For Mg (hcp), the pressure is sought at which the Fermi velocity equals 10.11 ×10⁵ m/s to within 0.01 ×10⁵ m/s. The runs use PBE in SIESTA. Calculations can be done at 0, 1.5, 3 and 6 GPa and at no other setting.

At 0 GPa, the first run gives 10.18 ×10⁵ m/s. A value that is too high at the outermost setting leaves a single direction open. The search therefore continues with 1.5 GPa and obtains 10.13 ×10⁵ m/s. Since the last step fell short, the next run goes further, to 3 GPa, and gives 10.11 ×10⁵ m/s. The result lies close enough to 10.11 ×10⁵ m/s, so the search stops after three runs.